# Finding the thickness of a film with (110) faces that gives AlAs (zinc blende) a chosen ionisation energy

The goal is an ionisation energy of 5.389 eV for AlAs (zinc blende), with a tolerance of 0.003 eV. We vary the thickness of a film with (110) faces and calculate each case with PBE+D4 in CP2K 2026.2. Before these calculations, each structure had been relaxed with PBE. The available settings are limited to 4.1, 10.1, 16.2 and 22.3 Å. Other settings cannot be computed.

The first run, at 4.1 Å, gives 5.766 eV. The first setting tried was the outermost one available. The value it produced was too high. Only one direction is left open. The next run uses 10.1 Å and returns 5.391 eV. The result lies within the tolerance, so no further runs are needed.